Tuning Hf2SiSnO8 (I-4m2) to a wanted minimum direct gap by varying the biaxial strain in the (110) plane

The question is at which biaxial strain in the (110) plane the minimum direct gap of Hf2SiSnO8 (I-4m2) reaches 4.07 eV, within 0.02 eV. I answered it with PBE calculations in CP2K. Before these calculations, the structures had been relaxed with a different method, r2SCAN. You can't pick an arbitrary value here. Runs are possible only at -4.5, -3, -1.5 and 0 %.

At 0 % the result is 3.63 eV. The first run already used the setting at the end of the range, and the value came out too low. That leaves only the settings on one side to try, so the next run was -1.5 %. It gave 3.78 eV.

Fitting a straight line to the last two runs suggests -4.4 %. The closest setting on offer is -4.5 %, and the result is 4.06 eV. The result is within the tolerance around the target, which ends the search after three runs.